The question was at which strain along [0001] under uniaxial stress the band gap of TiSi6C7 (R3m) comes to 1.212 eV, within 0.010 eV. We answered it with rSCAN calculations in VASP. Before these calculations, the structures were relaxed with PBEsol, which is a different method. Only the settings -1.5, -0.75, 0, +0.75 and +1.5 % can be computed.

We started at 0 % and obtained 1.109 eV.

Since one run alone gives no direction and the value was too low, a second run followed at -1.5 %. It yielded 1.215 eV.

This meets the tolerance. In total, the search required two runs.